**A search over share of As replaced by P for the wanted transverse speed of sound of AlAs (zinc blende)**

Here is the question. At which share of As replaced by P does the transverse speed of sound of AlAs (zinc blende) reach 3.3 km/s, within 0.1 km/s? We answer it with PBE calculations in VASP. The catch is that runs exist for 0, 25, 50, 75 and 100 % and for nothing in between.

The search begins at 100 %, which gives 4.5 km/s. With the extreme setting yielding an excessive value in the first run, the remaining candidates all lie on a single side. The subsequent calculation at 75 % returns 4.1 km/s.

The last two runs define a straight line. That line reaches the target around 25 %. So we go to 25 %, which gives 3.5 km/s. From a straight line through the last two runs, the target sits at roughly 8 %. Running at 0 %, the closest option, gives 3.3 km/s. That result falls inside the tolerance. The search ends here, with four runs in total.